Search among crystals of four elements for a crystal with a set volume per atom

The question addressed is which of 11 crystals of four elements has a volume per atom of 22.201 Å³, within 0.500 Å³. The volume per atom is calculated one candidate at a time with rev-vdW-DF2 in CP2K 2026.2. For all candidates, the mean atomic mass is known in advance. The values are given in the following table.

| candidate | structure | mean atomic mass (u) |
|---|---|---|
| LiGaSeS | I2_12_12_1 | 46.92 |
| Hf2TiTe2Se4 | P3m1 | 108.44 |
| Sc2Hf2Cu3Ag | I4mm | 93.18 |
| SiSnS2F2 | Pmn2_1 | 41.49 |
| Ge8Te4SeS3 | R-3m | 79.16 |
| BaYSe2F | P4/mmm | 80.64 |
| Sr2TiNbO6 | P4/mmm | 41.20 |
| Hf2PtSe2S4 | P-3m1 | 93.14 |
| ZrTi3NbN5 | I4mm | 39.78 |
| PtSnSe3S | C2/m | 97.13 |
| Nb2WMoSe8 | Pmm2 | 91.45 |

In choosing candidates, use is made of earlier results for crystals of four elements, in which a larger volume per atom was mostly found where the mean atomic mass was higher. A first calculation was made for ZrTi3NbN5, giving 10.422 Å³. The value is too low. The search moves to a higher mean atomic mass. For PtSnSe3S, with 97.13 u, the result is 23.220 Å³. From a straight line through the last two points, the target is expected at a mean atomic mass of about 92.56 u. The run was made for Hf2PtSe2S4, whose mean atomic mass of 93.14 u is closest, giving 21.921 Å³. The target of 22.201 Å³ is met by this crystal, so the search is ended here.